**A hunt through crystals that contain sodium for a given band gap**

This search runs through 8 crystals that contain sodium, one r2SCAN calculation in the unnamed code at a time, until a band gap of 3.38 eV, within 0.10 eV, turns up. The atomic positions and cell shapes are relaxed beforehand with PBEsol.

The mean atomic mass of every candidate is already known, as the table below lists.

```
candidate              mean atomic mass (u)
Na2ClF (R-3m)                         25.11
Na6WPbO8 (P2)                         41.06
Na2Li2AgBr2Cl3 (Imm2)                 43.39
NaZnSb (P4/nmm)                       70.04
Na2CeYSe4 (C2/m)                      73.86
Na6WGeO8 (P2)                         32.65
Na2SnO2 (P2_12_12_1)                  39.34
Na6WSnO8 (P2)                         35.53
```

In earlier results for crystals that contain sodium, candidates whose mean atomic mass is higher mostly have a band gap that is smaller. This guides which one the search tries.

1. First up is Na6WPbO8, yielding 2.25 eV.
2. Since the value lies below the target, we choose Na6WGeO8 for its lower mean atomic mass, 32.65 u. Its result is 3.49 eV.
3. A linear estimate places the target at a mean atomic mass of about 33.40 u. The candidate nearest to that is Na6WSnO8, at 35.53 u, and it gives 3.05 eV.

The search rule and the data collected over three runs agree on where to look: a mean atomic mass between 32.65 u and 35.53 u. The list of untried candidates, however, holds nothing in that interval, and the search ends there. Of all the crystals tested, Na6WGeO8 comes closest, with 3.49 eV.